**Search for a specified effective electron mass in crystals of space group P2**

Which of 11 crystals of space group P2 has an effective electron mass of 1.832 mₑ, within 0.080 mₑ? We answer this by calculating the effective electron mass of one candidate after another with PBEsol in GPAW.

The following table lists the band gap of the candidates, taken from earlier calculations.

```
candidate    band gap (eV)
WGePbO6                3.4
ScTa2AlO8              3.5
LuScTaNbO8             3.7
LaScTa2O8              3.9
TiSiCO6                3.6
HfTi2SnO8              3.1
HfSiGePbO8             1.6
Hf2TiSi3O12            4.4
AlGaHgS4               1.9
ScNb2InO8              3.3
Na6BiSbO8              1.4
```

Earlier results for crystals of space group P2 show that those with a larger band gap mostly have a larger effective electron mass. This guides the choice of candidates.

The first candidate is WGePbO6, with a calculated effective electron mass of 1.436 mₑ. The value is too low. We therefore turn to LaScTa2O8, whose band gap is larger at 3.9 eV, and obtain 2.328 mₑ. From the last two results, a linear estimate suggests a band gap of about 3.6 eV. Among the remaining crystals, TiSiCO6 (3.6 eV) is closest, and its value is 2.355 mₑ. The value for TiSiCO6 lies further from the target than expected from the band gap. This shows that the band gap is not all that counts. The search proceeds. Since the result exceeds the target, the next candidate has a smaller band gap. This is ScTa2AlO8 (3.5 eV), which gives 1.843 mₑ. This crystal is therefore the one sought, found after four runs.